Using GPAW 26.7.0 with PBEsol, we calculate the Fermi velocity of 14 crystals of space group I4/mmm, one at a time, looking for a value of 3.075 ×10⁵ m/s within 0.200 ×10⁵ m/s.

From previous calculations we already know the volume per atom of each candidate. These values are collected in the following table.

| candidate | volume per atom (Å³) |
|---|---|
| PdIr2 | 14.237 |
| Cu2Rh | 12.307 |
| MoGe2 | 14.835 |
| NbAs2 | 16.307 |
| ScCu2 | 14.599 |
| Cr2Al | 12.246 |
| V2In | 15.572 |
| InPb2 | 28.361 |
| TiW2 | 15.614 |
| MnAu2 | 16.217 |
| Ti2Cu | 14.863 |
| Ni | 10.519 |
| CuRuW2 | 14.072 |
| Ti2W | 16.043 |

Among crystals of space group I4/mmm, a larger volume per atom has mostly gone with a higher Fermi velocity in earlier results. This helps us decide which candidate to try.

First, V2In is calculated, giving a Fermi velocity of 3.368 ×10⁵ m/s.

To bring the value down, we pick a crystal with a smaller volume per atom: MoGe2, at 14.835 Å³. This gives 4.004 ×10⁵ m/s.

The rule of thumb fails here: MoGe2 lies further from the target than before. The volume per atom is not all that counts, and the search continues. To bring the value down, we pick a crystal with a smaller volume per atom: CuRuW2, at 14.072 Å³. This gives 3.386 ×10⁵ m/s.

Since the value is too high, we try Cu2Rh, whose volume per atom is smaller at 12.307 Å³. The result is 3.210 ×10⁵ m/s.

This is the crystal we were looking for, so the search stops here.